Question: at which biaxial strain in the (001) plane does the minimum direct gap of Al6PN5 (Cm) reach 0.43 eV, within 0.01 eV? Calculations with PBE in SIESTA answer it. Only the following settings are available: -3, -2, -1 and 0 %.

A first calculation at 0 % yields 0.68 eV. The first run used a setting at one end of the range. Its result was too high. Only settings on one side remain. The next run uses -1 % and gives 0.60 eV.

A straight line through the last two runs reaches the target at about -3.1 %. The nearest available setting is -3 %. It gives 0.43 eV. The target was 0.43 eV. This result is within the tolerance, so the search ends.